A target formation energy among crystals that contain copper

Using GPAW at the PBEsol level, we looked for a crystal among 16 crystals that contain copper whose formation energy is −0.2833 eV/atom, within 0.0300 eV/atom, one calculation at a time. Previous calculations provide the mean nearest-neighbour distance for every candidate, listed below.

| candidate | mean nearest-neighbour distance (Å) |
|---|---|
| CuAuSb2 (P-3m1) | 2.693 |
| Hf2Cu3 (P4/nmm) | 2.648 |
| ZrCuSiP (P4/nmm) | 2.501 |
| Cu2HgGeTe2S2 (Fmm2) | 2.407 |
| ZnCu6 (C2/m) | 2.533 |
| GaCuS2 (I-42d) | 2.285 |
| Cu2HgSiTe3Se (Cm) | 2.481 |
| NbAlCuAg (P4mm) | 2.637 |
| FeCu3 (Cu3Au type) | 2.542 |
| CuSbSe2O8 (Pm) | 1.740 |
| Ni3CuSn2Bi (Cm) | 2.521 |
| GaCuTeS (Amm2) | 2.373 |
| GaInCu2S4 (I-4) | 2.309 |
| Cu8Si3Ge (I4mm) | 2.388 |
| In2CuSbS2 (I-4m2) | 2.475 |
| KCu4S3 (P4/mmm) | 2.427 |

The choice is guided by earlier results for crystals that contain copper: in these, a larger mean nearest-neighbour distance usually comes with a higher formation energy.

The first candidate is GaInCu2S4, with a formation energy of −0.5674 eV/atom. Too low. A larger mean nearest-neighbour distance should help, so Ni3CuSn2Bi (2.521 Å) comes next, giving −0.0750 eV/atom. Linearly, the target should lie at a mean nearest-neighbour distance of about 2.431 Å. The nearest remaining crystal is KCu4S3 (2.427 Å), which gives −0.4524 eV/atom. A straight line through the last two results puts the target at a mean nearest-neighbour distance of about 2.469 Å. Of those left, In2CuSbS2 comes nearest (2.475 Å), and it gives −0.2801 eV/atom. This crystal matches the target of −0.2833 eV/atom, and the search stops.